We look for the biaxial strain in the (001) plane that gives ZrHfO4 (Pmmn) a band gap of 4.196 eV, to within 0.020 eV, using PBEsol in SIESTA. We take structures that were relaxed beforehand with r2SCAN, not with the method of these calculations. The setup allows runs at -1.5, -0.75, 0, +0.75 and +1.5 % and at no other settings.

The run at 0 % gives 4.125 eV. The result lies below the target. To find out which way to go, we run at +0.75 % and get 3.972 eV. The last change takes us further off. A run at -1.5 %, on the other side, yields 4.235 eV. The target lies between the results at -1.5 % and 0 %, so we run next at -0.75 %, between them. It gives 4.183 eV. The value is close enough to 4.196 eV, so the search closes after four runs.